At which biaxial strain in the (100) plane does the density of Ti2Ta2Si3Ge (Pmm2) reach 8.02 g/cm³, within 0.02 g/cm³? Calculations with PBE in the unnamed plane-wave code can answer this. Runs were possible at a fixed set of settings only. These were -1.6, -0.8, 0, +0.8 and +1.6 %.

We start at 0 %. The result is 8.17 g/cm³. It is known that stretching a crystal usually lowers its density. With the value too high, the search turns to +1.6 %. The result there is 8.02 g/cm³. That is within the tolerance, and the search ends.